Which biaxial strain in the (001) plane brings the volume per atom of In3As2N (Imm2) to 23.00 Å³, give or take 0.02 Å³? The answer comes from PET-OMAD-S+D3(BJ) calculations in UPET. At present, the runs are limited to 0, +1, +2 and +3 %.

A first calculation at +1 % yields 22.74 Å³.

So far the result is too low, and stretching a crystal usually gives it more volume. This points to +3 % as the next setting. It gives 22.99 Å³. This is within the tolerance, so the search ends here.